This search varies the share of Ga replaced by Al for Ga2In3P5 (I-4m2). The target is a lattice parameter b of 5.720 Å, give or take 0.001 Å. The calculations use PBEsol in CP2K. We can run at 0, 25, 50, 75 and 100 %. No other settings are possible.

The first run, at 0 %, gives 5.714 Å. The first run sat at the edge of the available settings. Its value came out too low. All remaining candidates lie on one side, and 50 % is next. It yields 5.725 Å. Drawing a straight line through the last two results gives about 27 %. The nearest setting we can use is 25 %. There the value is 5.720 Å. This falls within the tolerance of the target value, 5.720 Å. The search ends after three runs.